Calculations with PBEsol in VASP seek the thickness of a hydrogen-capped film with (110) faces at which the electron affinity of GeSn (zinc blende) equals 3.67 eV, within 0.03 eV. Calculations are available only at 4.3, 6.5, 8.6 and 10.8 Å.

The search starts at 4.3 Å. This gives 3.39 eV.

A result that is too low at an extreme setting leaves settings on one side only. The search therefore continued with 6.5 Å. This run gave 3.68 eV.

This is within the tolerance, and the search ended.